Which of 10 sheets that contain iodine has a band gap of 2.47 eV, within 0.04 eV? The band gap was calculated with PBE+D3(BJ) in Quantum ESPRESSO, one candidate at a time. Below, each candidate is listed with its mean nearest-neighbour distance as found in earlier calculations.

```
candidate                   form  mean nearest-neighbour distance (Å)
PbI2       turned 180°, I over I                                3.240
BiIO                    3 layers                                2.692
CdI2                    2 layers                                3.005
BiTeI               single layer                                3.118
LiInI2Br2               2 layers                                2.770
HgI2                single layer                                2.839
LaIO                single layer                                2.755
CuI           parallel, I over I                                2.595
Be2PI                   2 layers                                2.171
AgI                 single layer                                2.901
```

Within sheets that contain iodine, the mean nearest-neighbour distance and the band gap have mostly risen together in earlier results: a larger mean nearest-neighbour distance, a larger band gap. That helps decide where to look. The first candidate is LiInI2Br2, whose band gap comes out at 1.56 eV. The result lies below the target. We therefore moved to a larger mean nearest-neighbour distance and tried BiTeI (3.118 Å), which gives 1.64 eV. The value falls short, which points to a crystal with a larger mean nearest-neighbour distance. Next is PbI2 (3.240 Å), giving 2.46 eV. So this is the crystal we were after, and no further candidates need checking.